### Finding the thickness of a film with (11-20) faces at which MgZnCdO3 (P3m1) reaches the wanted electron affinity

This report tracks a search for the thickness of a film with (11-20) faces that brings the electron affinity of MgZnCdO3 (P3m1) to 4.081 eV within 0.020 eV, using PBE in Quantum ESPRESSO. Calculations can be run at 5, 6.7, 8.4 and 10.1 Å and at no other settings.

At 10.1 Å, the first run gives 4.470 eV. Since the first run, at an extreme setting, came out too high, settings on only one side are left. Next: 8.4 Å, giving 4.380 eV. The step helped but fell short, so we go further, to 5 Å, which gives 4.091 eV. This is within tolerance of the target, so the search ends.